Finding a crystal with a set estimated Vickers hardness among crystals that contain aluminium

Of 16 crystals that contain aluminium, we looked for one with an estimated Vickers hardness of 5.8 GPa to within 0.3 GPa, calculating the estimated Vickers hardness with MACE-MPA-0 in MACE for one candidate at a time.

Values of formation energy for all candidates were already available from earlier calculations:

| candidate | structure | formation energy (eV/atom) |
|---|---|---|
| AlGaInN3 | P3m1 | −0.5633 |
| Al2Ga3As2N3 | R3m | −0.3684 |
| Al8P7N | R3m | −0.6198 |
| AlGa2InSb4 | P1 | −0.1474 |
| AlGaSbP | Pmm2 | −0.2889 |
| GaAl3As4 | P3m1 | −0.4537 |
| Al2GaIn3Sb3As3 | Pm | −0.2107 |
| Al3Ga2Sb4As | Imm2 | −0.2026 |
| Al4As3P | Pmm2 | −0.5195 |
| Al2In2AsP3 | Pm | −0.3722 |
| Al6AsPN4 | Cm | −1.0045 |
| AlGa3Sb3As | P3m1 | −0.1925 |
| Al2SbAs | R3m | −0.2919 |
| AlGaIn3As5 | R3m | −0.2842 |
| Al3Ga3As5N | Pmm2 | −0.3128 |
| AlIn5As2P4 | Cm | −0.2900 |

We relied on a trend seen earlier for crystals that contain aluminium, where those with a higher formation energy mostly had a lower estimated Vickers hardness. The search began with Al6AsPN4, at 10.4 GPa. This was too high, so the next candidate had a higher formation energy: AlGaInN3, at −0.5633 eV/atom. It gave 12.2 GPa. For AlGaInN3, the value went the wrong way, which showed that the formation energy was not the only factor. We carried on. To bring the value down, we picked AlGa2InSb4, with a higher formation energy of −0.1474 eV/atom, and obtained 3.5 GPa. From a straight line through the two latest results, the target lay near a formation energy of −0.2574 eV/atom. We took AlGaIn3As5, at −0.2842 eV/atom, and obtained 3.5 GPa. Too low: the next choice was Al4As3P, whose formation energy was lower at −0.5195 eV/atom. The result was 5.7 GPa. This was the crystal the search had been looking for, found after five runs.